This section finds the pressure at which Ba2Au3Sb3O8 (R32) has a volume per atom of 16.503 Å³, within 0.060 Å³. The runs use MACE-MPA-0 in MACE 0.3.16. Runs are available only at 0, 2.5, 5 and 7.5 GPa.

The first run, at 0 GPa, gives 16.933 Å³. So far the value is too high. It is known that pressure lowers the volume per atom. The search therefore moves to 5 GPa, which gives 16.126 Å³.

By a linear estimate from the last two runs, the target lies at about 2.7 GPa. The next run is at 2.5 GPa, the closest setting. It gives 16.489 Å³. The result is close enough to the target. The search took three runs.